## Tuning the density of Nb2O5 (C2/m) by strain along [001] under uniaxial stress

For Nb2O5 (C2/m), the question was at which strain along [001] under uniaxial stress its density would equal 4.63 g/cm³, to within 0.01 g/cm³. Runs with HISS in the unnamed plane-wave code were made to answer it. Runs could be performed only at -3, -2, -1 and 0 %.

Starting at 0 %, the first result was 4.60 g/cm³. The result up to this point had been too low. As stretching a crystal usually lowers its density, −1 % lay on the side that should correct this, and it gave 4.63 g/cm³. The result lay within the tolerance of the target, so the search for 4.63 g/cm³ was complete after two runs.